Among 11 crystals that contain calcium, which reaches a heat capacity at 300 K of 16.1 J/(K·mol of atoms) to within 0.1 J/(K·mol of atoms)? Calculations with UPET 0.3.1 at the PET-OMAD-S level, one crystal at a time, decide it. Each candidate's mean nearest-neighbour distance, from earlier calculations:

```
candidate,mean nearest-neighbour distance (Å)
CaClF (P4/nmm),2.531
Ca3GeN (Pm-3m),2.573
CaRh2Ge2 (I4/mmm),2.578
CaCd2Sb2 (P-3m1),2.926
Ca3CdO4 (Pm-3m),2.373
CaTl (CsCl type),3.313
Sr2CaBiN (P4/mmm),2.719
CaPbTe2 (P4/mmm),3.191
CaRu2As2 (I4/mmm),2.576
CaGeBH (P3m1),1.723
CaNi2As2 (I4/mmm),2.496
```

For crystals that contain calcium, earlier results mostly pair a larger mean nearest-neighbour distance with a higher heat capacity at 300 K, and this guides the search.

For CaCd2Sb2, the first candidate, the result is 25.1 J/(K·mol of atoms).

Above the target, hence CaGeBH next, whose mean nearest-neighbour distance of 1.723 Å is smaller. Result: 16.1 J/(K·mol of atoms).

This lies close enough to the target of 16.1 J/(K·mol of atoms), which makes this crystal the answer.